### Protocol: the strain along [001] under uniaxial stress needed for a target density of Bi2SeO2 (I4/mmm)

At which strain along [001] under uniaxial stress does the density of Bi2SeO2 (I4/mmm) come to 9.83 g/cm³, within 0.01 g/cm³? I settle this with PBEsol+D3(BJ) calculations in SIESTA. The set of settings I can compute is fixed to -2.4, -1.6, -0.8 and 0 %, and no other setting can be checked.

The first run, at 0 %, gives 9.74 g/cm³. The result so far is too low. Since stretching a crystal usually lowers its density, I move to -0.8 %, which gives 9.79 g/cm³. A straight line through the last two runs reaches the target at about -1.44 %. The nearest available setting is -1.6 %, which gives 9.83 g/cm³. With this the target is met, and I close the search after three runs.

All runs described so far are summarized below in the order in which I carried them out.

| strain (%) | density (g/cm³) |
|---|---|
| 0 | 9.74 |
| -0.8 | 9.79 |
| -1.6 | 9.83 |